# Which of the crystals that contain titanium has the wanted Fermi velocity

This search covers 12 crystals that contain titanium. The target Fermi velocity is 3.10 ×10⁵ m/s, with a tolerance of 0.10 ×10⁵ m/s. One candidate at a time is calculated with LDA, using the unnamed code. The volume per atom of every candidate is known from earlier calculations. It is shown below.

| candidate | volume per atom (Å³) |
|---|---|
| TiRh (CsCl type) | 14.1 |
| Ti2InAg (P4mm) | 17.0 |
| CsTiSeS (Pmm2) | 31.1 |
| TiH2 (fluorite) | 6.8 |
| TiTaRu2 (P2/m) | 14.9 |
| ZrTiSiN (R3m) | 13.5 |
| Ti2SiGe (Pmmm) | 14.4 |
| ZrTiSi2 (Cmmm) | 15.5 |
| TiGe (R-3m) | 15.3 |
| RbTiSeS (Pmm2) | 29.6 |
| CsTiTeSe (Pmm2) | 37.5 |
| HfTiSi2 (Cmmm) | 15.2 |

Earlier results for crystals that contain titanium show a pattern. Those with a larger volume per atom mostly have a lower Fermi velocity. This guides our choice among them.

RbTiSeS is the first candidate. It gives a Fermi velocity of 1.34 ×10⁵ m/s. This result is too low. A crystal with a smaller volume per atom is tried next. That is Ti2InAg, with a volume per atom of 17.0 Å³. It gives 2.57 ×10⁵ m/s. A linear estimate from the last two results points to a volume per atom of about 11.6 Å³. The closest remaining candidate is ZrTiSiN, with 13.5 Å³. Its result is 4.82 ×10⁵ m/s. A linear estimate suggests a volume per atom of about 16.2 Å³. No remaining candidate is closer to this than ZrTiSi2, at 15.5 Å³. The calculation gives 4.12 ×10⁵ m/s. The closest result of the search was 2.57 ×10⁵ m/s, found for Ti2InAg. By the guiding rule and the values obtained, the wanted volume per atom lies between 15.5 Å³ and 17.0 Å³. None of the untried candidates reaches that range. The search ends at this point.